## Crystals that contain lead screened for a target minimum direct gap

A crystal with a minimum direct gap of 4.60 eV (tolerance 0.08 eV) is sought among 8 crystals that contain lead. Each candidate is calculated in turn, using HSE06 in the unnamed code. Prior to these calculations, all structures had been relaxed with PBE. The candidates are listed with their known mean atomic masses:

| candidate | mean atomic mass (u) |
|---|---|
| HfSnPb2O6 (Pmm2) | 81 |
| CdPbTeS (R3m) | 120 |
| Cs2RbPb3I9 (P-3m1) | 141 |
| SrTi2PbO6 (P4mm) | 49 |
| TaPb2BiO6 (Amm2) | 90 |
| TiSnPb2O6 (Pmm2) | 68 |
| SrZrHfPbO6 (I-4) | 66 |
| TaAlPb2O6 (Amm2) | 72 |

In earlier results for crystals that contain lead, the minimum direct gap is mostly smaller where the mean atomic mass is higher. This was taken as a guide for the search among crystals that contain lead. The first candidate is CdPbTeS. Its minimum direct gap comes out as 1.45 eV. This is too low, so a crystal with a lower mean atomic mass is taken next: SrZrHfPbO6, with 66 u. It gives 4.57 eV. This matches the target within the tolerance, and the search ends with this crystal.